We search for the biaxial strain in the (0001) plane that gives BN (P6_3/mmc) a band gap of 4.76 eV within 0.02 eV. The band gap is calculated with G0W0@LDA in ABINIT 10.8.3. Structure relaxation had been done separately with rev-vdW-DF2. Only the settings -2, -1, 0, +1 and +2 % are available for calculation.

Run 1 is at −2 % and gives 5.14 eV.

At the starting setting, which lies at one end of the range, the value came out too high. All remaining candidates lie on one side of this setting. Of these, −1 % was run next. Its result is 5.03 eV.

A linear estimate from the last two runs places the target near +1.5 %. The run at +1 %, the nearest available setting, gives 4.81 eV.

The change was in the right direction but too small. A run further on, at +2 %, gives 4.73 eV.

No available setting meets the target of 4.76 eV within the tolerance. The target falls between the results for +1 % and +2 %, which are adjacent settings. Of these two, +2 % comes closest, with 4.73 eV. Linear interpolation places the target at about +1.6 %.